Using VASP 6.6.1 with r2SCAN, we calculate the refractive index at 193 nm of 12 crystals that contain calcium one by one until one comes to 1.39, within 0.05. Known values of the minimum direct gap, from earlier calculations, are as follows:

| candidate | minimum direct gap (eV) |
|---|---|
| CaTa2Bi2O9 (I4/mmm) | 3.153 |
| Ca3SiO (Pm-3m) | 0.190 |
| CaMg2SbN (P4/mmm) | 0.465 |
| CaAg2S2 (P-3m1) | 1.263 |
| CaWS4 (I4_1/a) | 1.213 |
| Ca2GeO4 (I4/mmm) | 4.438 |
| Ca6SiSnO2 (P4/mmm) | 0.146 |
| CaF2 (fluorite) | 8.240 |
| CaAu2SiS4 (I222) | 2.378 |
| CaWO4 (I4_1/a) | 4.488 |
| CaWSe4 (I4_1/a) | 0.743 |
| Ca3SnO (Pm-3m) | 0.153 |

Earlier results for crystals that contain calcium show that those with a larger minimum direct gap mostly have a higher refractive index at 193 nm. This guides the choice of candidates.

We begin with Ca3SiO, which gives 1.24. This is too low, so the next candidate has a larger minimum direct gap: CaWS4, with 1.213 eV. It gives 1.69. Linear estimate from the last two results: a minimum direct gap of about 0.531 eV. The nearest remaining candidate, CaMg2SbN at 0.465 eV, gives 1.42. This crystal falls within the tolerance and is therefore the match. The search took three runs.